## Setting the strain along [1-100] under uniaxial stress to match a wanted uniaxial stress for MgZnO2 (P-6m2)

This search looks for the strain along [1-100] under uniaxial stress that brings the uniaxial stress of MgZnO2 (P-6m2) to −1.9 GPa within 0.2 GPa, using GPAW 26.7.0 with PBEsol. The set of settings that can be run is fixed to -2, -1, +1 and +2 %.

The first run, at +1 %, gives 1.0 GPa.

The current result is too high. It is known that more stretching needs more tensile stress, so the search continues with −1 %. This gives −0.9 GPa.

Drawing a straight line through the last two points puts the target near −2.1 %. We run at −2 %, the closest setting we can use, and get −1.8 GPa.

That is close enough to −1.9 GPa, and the search ends after three runs.